Our target is an effective electron mass of 0.157 mₑ, with a tolerance of 0.009 mₑ. The candidates are 10 crystals that contain indium. We compute their effective electron masses one by one with r2SCAN in VASP.

The table lists the minimum direct gap of each candidate. These values come from earlier calculations.

| candidate | structure | minimum direct gap (eV) |
|---|---|---|
| ScIn2N3 | Immm | 1.7 |
| Al2GaInP4 | R3m | 1.7 |
| Al2GaInSb4 | P-4m2 | 0.8 |
| LuInN2 | I4_1/amd | 1.5 |
| NaInSnO4 | Pmc2_1 | 2.4 |
| Zr2InAgO6 | I-42m | 1.7 |
| In2CdO4 | spinel | 1.6 |
| ScGaIn4N6 | P3 | 1.2 |
| In2BN3 | P3m1 | 0.5 |
| Sr2TaInO6 | I4/m | 4.8 |

Earlier results give us a guide for crystals that contain indium. The minimum direct gap and the effective electron mass mostly rise together in them. So a larger minimum direct gap points to a larger effective electron mass. We start with NaInSnO4. The calculation gives 0.267 mₑ. Too high. Next comes LuInN2, with a smaller minimum direct gap of 1.5 eV. It yields 0.164 mₑ. That is close enough to 0.157 mₑ. This crystal is our answer.